### Search for a wanted formation energy among crystals that contain gadolinium

Which of 10 crystals that contain gadolinium has a formation energy of −3.48 eV/atom, within 0.10 eV/atom? To answer this, the formation energy is calculated with SevenNet-l3i5 in SevenNet for one candidate after another. The following table gives the mean atomic mass of every candidate. These values are known beforehand.

```
candidate           mean atomic mass (u)
Gd8SeS3O8 (P-3m1)                     78
GdInO3 (P-3m1)                        64
GdNi5 (P6/mmm)                        75
GdCu5 (P6/mmm)                        79
GdNbO4 (C2/c)                         52
GdCuPb (P6_3/mmc)                    143
GdCo5 (P6/mmm)                        75
Gd2MnFeSi2 (P-4m2)                    80
GdScO3 (Pnma)                         50
Gd2O3 (C2/m)                          72
```

In earlier results for crystals that contain gadolinium, the mean atomic mass and the formation energy mostly rise together, so that a higher mean atomic mass tends to mean a higher formation energy. The candidates are picked with this in mind.

First, Gd8SeS3O8 is calculated, giving −3.13 eV/atom. Since the value is too high, the next choice is Gd2O3, with a lower mean atomic mass of 72 u. The result is −3.45 eV/atom. This crystal meets the requirement, and the search ends here.